Which of 10 crystals that contain aluminium reaches a minimum direct gap of 2.0 eV, within 0.2 eV? To answer this, I computed the minimum direct gap of one candidate at a time with PBE0@PBE in GPAW 26.7.0. For the geometries, I used structures relaxed beforehand with a different method, PBEsol. The following table lists the mean atomic mass, already known for every candidate.

```
candidate           mean atomic mass (u)
TaNbAl2O8 (Cm)                      38.0
AlBP2 (P-4m2)                       24.9
AlInO3 (R3c)                        38.0
Al3AsP2 (Imm2)                      36.3
AlGa2AsP2 (I-4m2)                   50.5
Al7InN8 (Cm)                        26.0
AlInAsP (Pmm2)                      61.9
Li3Al2GaO6 (C2/m)                   20.0
AlN (zinc blende)                   20.5
Al5InSb2As4 (Pmm2)                  66.1
```

Within crystals that contain aluminium, earlier calculations show that the minimum direct gap mostly moves against the mean atomic mass, such that a higher mean atomic mass means a smaller minimum direct gap. The search followed this trend.

My first calculation was for AlGa2AsP2, giving 2.8 eV. The result lies above the target, which calls for a higher mean atomic mass. I took AlInAsP, at 61.9 u, and its calculation gave 2.4 eV. That is too high. Moving to a higher mean atomic mass, I calculated Al5InSb2As4, whose mean atomic mass is 66.1 u, and found 1.9 eV. With this result inside the tolerance, I identified this crystal as the one sought.